We go through 12 crystals that contain titanium one at a time, computing the band gap with HSE06 in the unnamed plane-wave code, until one lands within 0.10 eV of 0.90 eV. Earlier calculations supply the formation energy of the candidates. They appear in the following table.

```
candidate,structure,formation energy (eV/atom)
TiVAs,P4/nmm,-0.5518
Ti3TaCN3,P-6m2,-1.3095
Ca2Ti2SO5,Fmm2,-3.0035
Ba2CaTi4PbO12,Fmm2,-3.0084
ZrTi2O,Cmmm,-1.5098
Zr4TiSn3O16,Pmm2,-2.7835
Sr2TiSnO6,I4/m,-2.7704
Zr2TiSnO8,Pmma,-2.9604
Ca2Ti2S5O,Fmm2,-1.8650
BaTiSe3,P4mm,-1.5964
SrTiO3,I4/mcm,-3.2836
TiVC,P4/nmm,-0.6887
```

For crystals that contain titanium, earlier results link a higher formation energy to a smaller band gap in most cases. That guides which candidate comes next. We begin the search at Zr4TiSn3O16, which yields 3.62 eV. The result lies above the target. Next is ZrTi2O, whose formation energy is higher (-1.5098 eV/atom), and it yields 0.00 eV. A straight line through the last two results puts the target at a formation energy of about -1.8265 eV/atom. Of the candidates left, Ca2Ti2S5O comes nearest (-1.8650 eV/atom) and gives 0.89 eV. That settles it. This crystal is the one sought, found after three runs.